### Finding the right pressure for a chosen lattice parameter c in Al3B3As2N4 (P3m1)

At which pressure does the lattice parameter c of Al3B3As2N4 (P3m1) reach 19.23 Å, give or take 0.07 Å? Calculations with r2SCAN+D3(BJ) in VASP can answer that. Results can be obtained for 0, 1.5, 3 and 4.5 GPa and nothing in between.

A first calculation at 0 GPa yields 20.69 Å. The value so far is too high. Since pressure usually shortens the lattice parameters, the next setting to try is 3 GPa, which gives 19.60 Å. The linear estimate from the last two runs is about 4.0 GPa. The nearest setting to that is 4.5 GPa, and the run there gives 19.25 Å. That is within the tolerance, so the search ends here after three runs.